# Searching crystals that contain tellurium for a wanted minimum direct gap

Here it is shown how one of 11 crystals that contain tellurium can be found with a minimum direct gap within 0.040 eV of 1.249 eV. Each calculation is made with LDA in PySCF and covers a single candidate. Before these calculations, the crystal structures had been relaxed with r2SCAN. Before the search is started, the mean atomic mass is known for every candidate, as shown below.

```
candidate             mean atomic mass (u)
ZrTeO (half-Heusler)                    78
Zn2TeSe (P3m1)                          84
IrSbTe (P2_13)                         147
Ge2Sn2Te3Se (Cm)                       106
GaTlTe2 (I4/mcm)                       132
Mg2TeSe (P3m1)                          64
Ge4Sn3Te6Se (Cm)                       107
TeO3 (R-3c)                             44
Rb3TeF (Pm-3m)                          81
Ag2GePbTe4 (Ama2)                      126
Ge2TeSe (Cm)                            88
```

From earlier results it is known that, for crystals that contain tellurium, the minimum direct gap is mostly smaller when the mean atomic mass is higher. This rule, which is limited to crystals that contain tellurium, is followed here.

First, Ge2TeSe is calculated, and a value of 0.682 eV is found. A lower mean atomic mass should bring the value up, so TeO3 is chosen, with 44 u. Its result is 1.258 eV. This crystal is therefore the one that was looked for, and the search is complete.